The question here is what pressure brings the volume per atom of Al4In2BiAs4P (P3m1) to 23.520 Å³, within 0.100 Å³. Runs with r2SCAN in the unnamed code are used to find it. The settings covered by the runs are 0, 1.5, 3, 4.5 and 6 GPa. No other settings can be checked with this data.

The first setting tried is 0 GPa, and the result is 25.521 Å³.
At this point the value is too high. The search continues on the side given by the fact that pressure lowers the volume per atom, which leads to 1.5 GPa and a result of 24.939 Å³.
The last two runs define a straight line that meets the target at about 5.2 GPa. The nearest setting available is 4.5 GPa, where the calculation gives 23.946 Å³.
Following a straight line through the two most recent runs, the target would be met at roughly 5.8 GPa. At 6 GPa, the nearest setting, the result is 23.517 Å³.
The result is within the tolerance, so the search stops here.